### Search over pressure for a target density in SiO2 (rutile)

For SiO2 (rutile), we vary the pressure until the density matches 4.37 g/cm³ within 0.01 g/cm³. All runs use r2SCAN in the unnamed code. The available settings are limited to -2, -1, 0, 0.9, 2.1, 4.5, 7, 9, 15, 22.5, 30 and 75 GPa.

The first run, at 0 GPa, gives 4.26 g/cm³. So far the result is too low. From physics, pressure raises the density. This points to 15 GPa, and the run gives 4.46 g/cm³.

A linear estimate from the last two runs places the target near 8.25 GPa. We run the closest available setting, 9 GPa, and obtain 4.39 g/cm³. The last two runs define a straight line that meets the target at about 7.29 GPa. We therefore calculate at 7 GPa, the nearest option, which gives 4.36 g/cm³. This satisfies the tolerance, and the search concludes.

We summarize all of these runs in the table below, listed in the order in which they ran.

```
pressure (GPa)  density (g/cm³)
0                          4.26
15                         4.46
9                          4.39
7                          4.36
```